**Minimum direct gap across crystals that contain germanium: search for a target value**

Goal: a minimum direct gap of 3.9 eV (tolerance 0.1 eV) among 12 crystals that contain germanium. Method: r2SCAN in the unnamed code, one candidate per run.

The table below gives the mean nearest-neighbour distance of each candidate, taken from earlier calculations.

```
candidate     structure  mean nearest-neighbour distance (Å)
GeSn5N8              Pm                                1.977
Si4GeC5            P3m1                                1.894
GePN3              Amm2                                1.682
Zn2Cd2GePbO8       Pmm2                                2.003
SiGe3             P-3m1                                2.408
GeSnO4             Pmmm                                1.945
Si4GeC5             I-4                                1.893
Mg2HfGeSe6           R3                                2.610
Si3GeO8              C2                                1.625
GeO2             P2_1/c                                1.736
YNbSiGeS8         I-4m2                                2.252
GeSe2             I-42d                                2.372
```

Earlier results for crystals that contain germanium link the two properties: a larger mean nearest-neighbour distance mostly means a smaller minimum direct gap. I pick the candidate accordingly.

1. I began with Zn2Cd2GePbO8, whose minimum direct gap I calculated as 0.7 eV.
2. Since the value falls short of the target, I took Si3GeO8, whose mean nearest-neighbour distance is smaller at 1.625 Å. The result was 5.6 eV.
3. Linear estimate: mean nearest-neighbour distance of about 1.756 Å. Nearest remaining candidate: GeO2, 1.736 Å. Result: 3.9 eV.

The calculation for GeO2 gave 3.9 eV, which meets the target of 3.9 eV. The search took three runs.